For AlGa2N3 (P3m1), a band gap of 3.80 eV is wanted, with a tolerance of 0.04 eV. The biaxial strain in the (0001) plane is changed from run to run, and the band gap is calculated each time with GLLB-SC in GPAW. The structures were not relaxed in these calculations. They had already been relaxed with HSE06. It should be kept in mind that runs are possible at -2, -1, 0, +1 and +2 % and at no other settings.

The first run is made at 0 %, and a value of 4.00 eV is obtained. Here the result lies too high. To find out which way to go, a second run is needed, and it is made at -2 %. A value of 4.10 eV is obtained. The last step was in the wrong direction. For this reason the next calculation is made at +2 %, on the other side, and 3.72 eV is found. If a straight line is drawn through the last two results, the target is reached at about +1.2 %. The run is made at the nearest available setting, +1 %, and gives 3.92 eV. Settings +1 % and +2 % are neighbours, and their results enclose the target, 3.80 eV. Neither of them is close enough, so the search ends without a match. The best result, 3.72 eV, is given by +2 %. By linear interpolation, the target would be reached at about +1.6 %.